The search covers 14 crystals that contain aluminium for a minimum optical phonon frequency of 38.19 cm⁻¹ ± 6.00 cm⁻¹. Each candidate is calculated separately with PET-OMat-S in UPET. For each candidate, the bulk modulus is available from earlier calculations. The values are as follows.

```
candidate         structure  bulk modulus (GPa)
Al5In3Bi2Sb4P2           Cm                  45
GaAlN2                 R-3m                 214
Al3RhIr2             P4/mmm                 214
Al2CoCu              Pmc2_1                 131
Al3As2P               I-4m2                  72
Al2Sb6PN7                Cm                  65
Al3Ga3Sb5P             P3m1                  49
HfAl2           cubic Laves                 119
Sc5AlN6                P31m                 158
AlCoIr2                P3m1                 224
Al6SbAs5               P3m1                  63
Ta3Mn3Al2               R3m                 159
Al3CdNi12            P4/mmm                 173
Al2GaSbP2              Imm2                  66
```

For crystals that contain aluminium, earlier results link a higher bulk modulus to a higher minimum optical phonon frequency in most cases. This trend guides which candidate comes next.

1. First run: Al3As2P, giving 90.00 cm⁻¹.
2. To bring the value down, Al5In3Bi2Sb4P2 (bulk modulus 45 GPa, so lower) is tried: 23.73 cm⁻¹.
3. A straight-line estimate gives a bulk modulus of about 51 GPa. Of the remaining candidates, Al3Ga3Sb5P at 49 GPa is nearest. Result: 30.57 cm⁻¹.
4. The result is below target. Next is Al6SbAs5, with a higher bulk modulus of 63 GPa, giving 39.97 cm⁻¹.

The target is met within the tolerance, and this crystal ends the search.